Task: find, among 11 crystals of space group Fmm2, a crystal whose density is 6.59 g/cm³ (tolerance 0.10 g/cm³). Method: PET-OMat-S, program: UPET, one candidate per run. Known in advance for every candidate: the mean atomic mass.

| candidate | mean atomic mass (u) |
|---|---|
| Ca2Hf2S3O3 | 58.13 |
| Zn2Hg2TeSe3 | 112.06 |
| HfTiTaAl9 | 54.18 |
| Ga2Tl2Te3Se | 126.25 |
| Al3GaPd2 | 60.58 |
| Ca2Zr2S3O3 | 40.68 |
| Ca2Ti2S3O3 | 32.01 |
| Al2Ga2AsN3 | 38.79 |
| Ti2V2Si3Ge | 44.31 |
| Ta10Si3Ge3 | 131.98 |
| Al3CdPd2 | 67.70 |

The choice is guided by earlier results for crystals of space group Fmm2: in these, a higher mean atomic mass mostly comes with a higher density.

For Ca2Zr2S3O3, the first candidate, the calculated density is 3.70 g/cm³. Too low. Next is a crystal with a higher mean atomic mass, namely Al3GaPd2 (60.58 u), which gives 6.07 g/cm³. Linear estimate: mean atomic mass about 64.95 u. Nearest remaining candidate: Al3CdPd2, 67.70 u. Result: 6.45 g/cm³. Too low, so a higher mean atomic mass is chosen: Ga2Tl2Te3Se, at 126.25 u. Result: 6.67 g/cm³. The result is within the tolerance, so this is the crystal that was looked for.